Finding the pressure that gives VO2 (P4_2/mnm) a target mean nearest-neighbour distance

You vary the pressure for VO2 (P4_2/mnm) until its mean nearest-neighbour distance comes to 1.8909 Å within 0.0020 Å. The calculations run in the unnamed plane-wave code with PBEsol. For this task, you pick your runs from 0, 2.5, 5 and 10 GPa and from nothing else.

Run one uses 5 GPa and returns 1.8959 Å.

So far the result is too high. We know that pressure usually brings the atoms closer together. This tells us which side to search, and the next run uses 10 GPa, which gives 1.8846 Å. The target of 1.8909 Å lies between the results for 5 GPa and 10 GPa, which are neighbours among the available settings. Neither result falls within the tolerance, so the search ends without a match. The closest is 5 GPa with 1.8959 Å, and linear interpolation puts the target at about 7.2 GPa.